Finding a crystal with a chosen volume per atom among crystals of four elements

I want to find, among 10 crystals of four elements, one with a volume per atom of 30.61 Å³, within 0.60 Å³. I compute the candidates one after another with PET-MAD-S 1.6+D3(BJ) in UPET. Known beforehand is the mean atomic mass of each candidate, as listed here:

```
candidate,structure,mean atomic mass (u)
Sc3Al4GaN8,R-3m,26.54
BaSrCl2F2,Imma,55.64
ZnCdSb3I,Cc,111.66
Cd4Pb2TeS5,P3m1,96.00
PtSn3Se2S6,Cm,75.13
Ca2SnPbF8,P4mm,46.50
AlGaSbAs,P3m1,73.35
ZnPb3SeS3,Pm,107.77
TiSiSn2O8,P3m1,36.78
Ga8Te2Se5S,P3m1,77.49
```

Among crystals of four elements, a higher mean atomic mass has mostly gone with a larger volume per atom in earlier results. I let this guide my choice.

Run 1: AlGaSbAs, with a volume per atom of 25.46 Å³.

Since the result falls short of the target, I choose Cd4Pb2TeS5, with a higher mean atomic mass of 96.00 u. It yields 29.13 Å³.

Drawing a straight line through the last two results gives a mean atomic mass of about 105.13 u for the target. Of those left, ZnPb3SeS3 is closest, at 107.77 u. The result is 30.31 Å³.

That matches the target of 30.61 Å³ within the tolerance, and I stop after three runs.